**Screening of crystals that contain germanium for a target minimum direct gap**

Calculations with PBEsol in SIESTA 5.4.2 are performed on one candidate at a time to find which of 10 crystals that contain germanium has a minimum direct gap of 1.4 eV, within 0.1 eV. Prior to these calculations, the structures were relaxed with r2SCAN. Each candidate's mean atomic mass, already known, is given in the table below.

\begin{tabular}{lr}
\hline
candidate & mean atomic mass (u) \\
\hline
Sc2GeTe4 (I-4m2) & 96 \\
Hf3GeO8 (Cmmm) & 61 \\
SiGe (wurtzite) & 50 \\
SiGe7 (P3m1) & 67 \\
Zr3Si6Ge3N16 (P1) & 32 \\
Hf2SiGeO8 (Cmm2) & 49 \\
SiGe2SnO8 (Pmmm) & 35 \\
Hf2TiGeO8 (P2) & 50 \\
Hf2GeSnO8 (P2) & 56 \\
Si3Ge2SnN8 (Pm) & 33 \\
\hline
\end{tabular}

For crystals that contain germanium, it is known from earlier results that the minimum direct gap is mostly smaller where the mean atomic mass is higher. This relation served as a guide in the search.

The search is begun with Si3Ge2SnN8, giving 2.7 eV. This result is too high, so a crystal with a higher mean atomic mass is taken next: Hf2GeSnO8, with a mean atomic mass of 56 u. It gives 3.1 eV. The value for Hf2GeSnO8 does not follow the rule of thumb and lies further from the target. Other factors besides the mean atomic mass must therefore play a role, and the search goes on. To lower the result, a crystal with a higher mean atomic mass is selected: Sc2GeTe4 (96 u). Its calculation yields 0.2 eV. To raise the result, a crystal with a lower mean atomic mass is selected: SiGe7 (67 u). Its calculation yields 0.1 eV. Contrary to expectation, the calculation of SiGe7 moves the result away from the target. The mean atomic mass is thus not all that counts, and the search is continued. To raise the result, a crystal with a lower mean atomic mass is selected: Hf3GeO8 (61 u). Its calculation yields 1.3 eV. This crystal meets the target within the tolerance and is thus the one being looked for.